Using GPAW 26.7.0 with PBEsol, the search determines the pressure at which the lattice parameter b of Sn2Se6C (C222) equals 12.80 Å, within a tolerance of 0.01 Å. No runs can be made between the listed settings, which are 0, 1.5, 3, 4.5 and 6 GPa.

The search begins at 4.5 GPa, where the calculation gives 12.69 Å. The latest result is too low. The next setting is taken from the side indicated by the fact that pressure usually shortens the lattice parameters, so the search proceeds to 1.5 GPa, where the value is 12.80 Å. The result is within the tolerance, so the workflow accepts it and stops the search.